## Adjustment of strain along [010] under uniaxial stress to reach the required transverse strain of WTe2 (Pmn2_1)

The task is to determine the strain along [010] under uniaxial stress that brings the transverse strain of WTe2 (Pmn2_1) to −0.26 % within 0.06 %. All runs use r2SCAN+D3(BJ) in VASP. Calculations can be carried out for -2, -1, +1 and +2 % only, and at no other setting.

At +2 %, the first result is −0.58 %. Value so far: too low. Known behaviour: a crystal that is stretched in one direction usually shrinks across it. Next setting: −1 %, result 0.27 %. From a straight line through the two latest results, the target falls at roughly +0.9 %. The closest available setting is +1 %. It yields −0.29 %. This is within tolerance of the target, and the search ends.